# Finding a crystal with a given ionisation energy among films that contain germanium

The search covers 14 films that contain germanium, with the goal of an ionisation energy of 8.3 eV within 0.2 eV. One candidate at a time is calculated with HSE06@PBE, run in GPAW. The calculations start from structures that had previously been relaxed with LDA.

The band gap of each candidate is already known from earlier calculations and is listed in the table below.

```
candidate,crystal structure,film,band gap (eV)
Zn2GeS4(101),I-42m,14.0 Å,3.681
SiGe(001),Pmma,"22.0 Å, H-capped",1.234
Si2Ge3Sn(010),Imm2,"6.0 Å, H-capped",1.693
Ge3N4(0001),P6_3/m,7.7 Å,2.028
MgGeO3(11-20),R-3,9.8 Å,4.525
SiGeN2O(010),Cc,8.4 Å,3.781
Ge5Te4S(010),Cm,6.1 Å,0.746
SiGeSnN4(010),P2_1/m,7.8 Å,1.257
SiGe3(11-20),R3m,"11.8 Å, H-capped",1.496
GeSnTe2(010),Cm,4.3 Å,0.814
MgGeN2(100),Pna2_1,13.7 Å,2.767
GeO2(101),rutile,4.8 Å,5.325
Ge2SiN4(010),P2_1/m,7.5 Å,2.222
ZnGeN2(100),Pna2_1,8.1 Å,2.316
```

Earlier results for films that contain germanium show that those with a larger band gap mostly have a higher ionisation energy. This trend guides the choice of the next candidate.

Starting with SiGeN2O(010), we obtain 7.5 eV.

The result lies below the target, so the next choice is MgGeO3(11-20), with a larger band gap of 4.525 eV. This gives 8.3 eV.

This crystal is therefore the one that was looked for, and the search ends here.